## The strain along [11-20] under uniaxial stress that gives Zr (hcp) a chosen density

Calculations with r2SCAN, run in VASP, were used to find the strain along [11-20] under uniaxial stress that brings the density of Zr (hcp) to 6.42 g/cm³, allowing a deviation of 0.01 g/cm³. Calculations for this entry are available only at -1, 0, +1 and +2 %.

The first run, at 0 %, gives 6.45 g/cm³. Given that stretching a crystal usually lowers its density, a result that is too high calls for a move toward +2 %. The run there gives 6.39 g/cm³. Taking a straight line through the previous two runs, the target falls at about +1.0 %, and the closest setting that can be used, +1 %, produces 6.42 g/cm³. The value is close enough to the target of 6.42 g/cm³, which ends the search after three runs.